### Finding the share of Nb replaced by V for a target density in NbC (rock salt)

Target: a density of 6.4 g/cm³ ± 0.1 g/cm³ for NbC (rock salt), by adjusting the share of Nb replaced by V. Calculations: PET-MAD-S 1.6, UPET 0.3.1. Settings available for runs: 0, 33.3, 66.7 and 100 %. Intermediate values are not covered.

At 0 %, the calculation gives 7.6 g/cm³. 33.3 % is tried next and gives 7.1 g/cm³. It was the only direction left, because the first run used an extreme setting and its value was too high. A straight line through the last two runs reaches the target at about 80 %. The nearest available setting is 66.7 %, which gives 6.5 g/cm³. With this result inside the tolerance, the search is complete.